Problem: which of 11 crystals of space group P4/mmm has a shear modulus of 27 GPa, to within 2 GPa? We calculate the shear modulus with SevenNet-l3i5 in SevenNet 0.13.0, one candidate at a time.

Earlier calculations give the mean nearest-neighbour distance of each candidate, as listed in the table below.

| candidate | mean nearest-neighbour distance (Å) |
|---|---|
| NbV3 | 2.679 |
| KLaTa2O6 | 2.188 |
| SrCaCu2S4 | 2.506 |
| La2AlRuO6 | 2.074 |
| CaSn2Pb | 3.427 |
| Ga2Ir | 2.590 |
| Ba2ZrHfO6 | 2.281 |
| YInP2 | 2.797 |
| GaAuTe2 | 2.877 |
| Sr2Ni2O5 | 2.015 |
| ZrAl6W | 2.737 |

For crystals of space group P4/mmm, earlier results suggest a simple rule: a larger mean nearest-neighbour distance usually means a lower shear modulus. We let this rule steer the search.

1. Our first candidate, ZrAl6W, gives 44 GPa.
2. The value exceeds the target, so GaAuTe2, with a larger mean nearest-neighbour distance of 2.877 Å, comes next and gives 20 GPa.
3. A linear estimate from the last two points suggests a mean nearest-neighbour distance near 2.836 Å. The closest remaining candidate is YInP2, at 2.797 Å, which gives 29 GPa.

This crystal matches the target of 27 GPa, and the search ends after three runs.